Among 10 crystals that contain antimony, we look for one with a longitudinal speed of sound of 4.8 km/s, to within 0.1 km/s. Candidates are calculated one after another with PET-MAD-S 1.6 in UPET.

For each candidate, the mean nearest-neighbour distance is already available from previous calculations:

| candidate | structure | mean nearest-neighbour distance (Å) |
|---|---|---|
| Mg3SbAs | P2/m | 2.73 |
| AlGa3Sb4 | P-4m2 | 2.66 |
| In3SbAs2 | P2/m | 2.87 |
| AlIn2Sb3 | I-4m2 | 2.76 |
| LiBeSb | P6_3/mmc | 2.62 |
| Na4Ag2SbAs | Amm2 | 2.84 |
| Al2GaBSb4 | Cm | 2.48 |
| ZnSnSb2 | I-42d | 2.69 |
| Al7Sb5As2 | R3m | 2.58 |
| Al2GaSbN2 | Cm | 2.05 |

Among crystals that contain antimony, a larger mean nearest-neighbour distance has mostly gone with a lower longitudinal speed of sound in earlier results. The search uses this as a guide.

We start with In3SbAs2. The result is 3.8 km/s.

The value is below the target. The next candidate, LiBeSb, has a smaller mean nearest-neighbour distance of 2.62 Å and yields 4.4 km/s.

Fitting a straight line to the last two results gives a mean nearest-neighbour distance of roughly 2.45 Å. Of those left, Al2GaBSb4 (2.48 Å) is nearest, and its value is 4.7 km/s.

This is the crystal that was looked for. The search took three runs.